This section determines the biaxial strain in the (001) plane for which LiZnAs (half-Heusler) has a volume per atom of 17.12 Å³, with a tolerance of 0.03 Å³. The calculations were done with VASP at the TPSS level. Calculations are available only at the following settings: -3, -2, -1 and 0 %.

Run 1 at 0 % gives 17.34 Å³. The last value is too high. Because stretching a crystal usually gives it more volume, the search moves to -1 %. The result there is 17.10 Å³.

The result is within the tolerance, so no further runs are needed. Total: two runs. An interpolation between the runs places the exact value of 17.12 Å³ near -0.92 %.